Selecting among crystals that contain antimony by minimum direct gap

Using r2SCAN+rVV10 in the unnamed plane-wave code, the minimum direct gap was computed candidate by candidate to find, among 12 crystals that contain antimony, one at 0.70 eV within 0.05 eV. The volume per atom of each candidate, known from earlier calculations, is listed below.

```
candidate          volume per atom (Å³)
Sc3SbTe3Se3 (Pm)                 28.018
Sb4Se3S3 (P2/m)                  26.225
In4SbAsP2 (I-42m)                28.251
ZnSb (Pbca)                      24.040
Ga4SbAsP2 (I-42m)                22.589
Sb4Te4SeS (Pm)                   30.978
Bi2Sb2Te3S3 (Pm)                 29.779
Ca4Sb2O (I4/mmm)                 25.229
Sr2Sb2S3O2 (C2/m)                21.569
BiSb5Te6Se3 (Cm)                 31.334
BiSbS3 (Cm)                      25.740
Sb2Se3 (Pnma)                    27.786
```

Previous results on crystals that contain antimony showed the volume per atom and the minimum direct gap mostly moving in opposite directions, those with a larger volume per atom having a smaller minimum direct gap. This guided the search.

1. For In4SbAsP2, calculated first, the minimum direct gap came out as 0.36 eV.
2. Since the value fell short of the target, the next candidate was chosen with a smaller volume per atom. The calculation for Sb4Se3S3 (26.225 Å³) yielded 0.30 eV.
3. Against the expected tendency, Sb4Se3S3 gave a value further from the target. The volume per atom was therefore not the only factor, and the search went on. Since the value fell short of the target, the next candidate was chosen with a smaller volume per atom. The calculation for ZnSb (24.040 Å³) yielded 0.71 eV.

This crystal was therefore identified as the one sought, and the search ended after three runs.